The search is for a crystal among 13 crystals that contain niobium whose volume per atom is 11.27 Å³, within 0.20 Å³. Candidates are calculated one at a time with LDA in VASP 6.6.1. For all candidates, the mean atomic mass is known beforehand. It is listed below.

| candidate | mean atomic mass (u) |
|---|---|
| TiNbPb2O6 (P4/mmm) | 65.12 |
| Ba2LuNbO6 (P4/mmm) | 63.85 |
| NbCu5 (R-3c) | 68.44 |
| Li2TaNbO6 (C2) | 38.37 |
| NbSn3S8 (P-3m1) | 58.79 |
| Sr2LuNbO6 (P4/mmm) | 53.91 |
| NbSiO4 (Cmmm) | 30.83 |
| Li2TaNbO6 (P4/mmm) | 38.37 |
| K2TaNbO6 (P4mm) | 44.80 |
| Nb3WO8 (C222) | 49.21 |
| Zr2Nb3N5 (P-6m2) | 53.12 |
| TiNbRu4 (F-43m) | 90.84 |
| NbVN2 (P-6m2) | 42.97 |

Among crystals that contain niobium, a higher mean atomic mass has mostly gone together with a larger volume per atom in earlier results, and the choice of candidates follows this trend.

First, TiNbRu4 is calculated. Its volume per atom comes out as 14.76 Å³.

The value exceeds the target, so the search moves to a lower mean atomic mass, taking NbCu5 (68.44 u). Its result is 12.16 Å³.

A linear estimate from the last two results places the target near a mean atomic mass of 60.77 u. The closest remaining candidate is NbSn3S8, at 58.79 u, which yields 21.30 Å³.

The rule of thumb fails for NbSn3S8, whose result lies further from the target. Other things besides the mean atomic mass matter, and the search continues. To bring the value down, a crystal with a lower mean atomic mass is needed. NbSiO4, with 30.83 u, gives 9.47 Å³.

This is too low, so a crystal with a higher mean atomic mass comes next: Li2TaNbO6 (C2), with a mean atomic mass of 38.37 u. It gives 11.40 Å³.

The result agrees with 11.27 Å³ within the tolerance, which identifies this crystal as the one sought.